This section looks for the number of layers at which the band gap of GaSe (P-6m2) comes to 1.040 eV (to within 0.050 eV). The calculations use LDA in GPAW 26.7.0. Before these calculations, the structures were relaxed with PBE+D3(BJ). The choice of settings is limited to 1, 2, 3 and 4 layers, and no further values can be calculated.

Starting at 1 layer, we obtain 1.891 eV. With the first setting already at the limit of the range and its result too high, every remaining candidate lies on one side. Next in line is 2 layers, with a result of 1.326 eV. Moving in the same direction, since the last step did not go far enough, we try 3 layers and obtain 1.072 eV. The result falls within the tolerance, so no further runs are needed. In all, three runs were made.